We are looking for a crystal among 13 crystals of space group P3m1 whose maximum zone-centre phonon frequency without LO shift is 591 cm⁻¹, give or take 10 cm⁻¹. Each candidate is calculated separately with PBE+D3 in SIESTA. Here are the volumes per atom of the candidates, all from earlier calculations.

```
candidate   volume per atom (Å³)
MgZnHgTe3                  32.77
MgZnCdO3                   13.58
MgZn3Se2S2                 21.83
SrMg2CO                    15.71
Ga4Se3S                    24.68
MgHgSe2                    27.57
AlGa2InSb4                 31.29
In4Se3S                    29.66
HgCdSe2                    28.53
Ca2AsCl                    29.76
Cd2HgTe3                   35.60
Zn2TeSe                    26.42
AlGaSbAs                   26.58
```

For crystals of space group P3m1, earlier results suggest that the volume per atom and the maximum zone-centre phonon frequency without LO shift move in opposite directions: a larger volume per atom mostly means a lower maximum zone-centre phonon frequency without LO shift. The choice of candidate follows this rule.

We start with HgCdSe2, which gives 195 cm⁻¹.

To bring the result up, we choose SrMg2CO, whose volume per atom of 15.71 Å³ is smaller. Its result is 497 cm⁻¹.

The value is below the target, so we go to a smaller volume per atom. MgZnCdO3, with 13.58 Å³, gives 588 cm⁻¹.

Its value is close enough to 591 cm⁻¹, which makes it the crystal we wanted. The search took three runs.